Finding the strain along [001] under uniaxial stress at which ZrNbCN (P4mm) has a given mean nearest-neighbour distance

Exercise: at which strain along [001] under uniaxial stress does the mean nearest-neighbour distance of ZrNbCN (P4mm) reach 2.2585 Å, within 0.0020 Å? We answer this with calculations using r2SCAN in the unnamed plane-wave code. The runs can be done at -3, -1.5, 0, +1.5 and +3 %. No other settings are possible.

At 0 %, the first calculation gives 2.2434 Å. The value so far is too low. We know that stretching a crystal usually moves its atoms apart. So the next setting is +1.5 %, on the side this points to. It gives 2.2554 Å. This is closer, but the target is not yet reached. We go further, to +3 %. There we get 2.2599 Å. This is within the tolerance, so the search ends.